At which biaxial strain in the (001) plane does the effective hole mass of Al2InN3 (Cmc2_1) come to 0.68 mₑ, within 0.01 mₑ? I used PBE calculations in VASP 6.6.1 to find out. Only the settings -2, -1, 0, +1 and +2 % are open to calculation here.

The first run, at 0 %, gives 0.61 mₑ.

Too low, but from one run alone I could not tell which way to move. A second run at +1 % gives 0.57 mₑ.

Taking the last two runs and joining them by a straight line gives about -1.8 % for the target. Running -2 %, the closest available, gives 0.68 mₑ.

I accepted this value, since it lies within the tolerance, and made no further runs.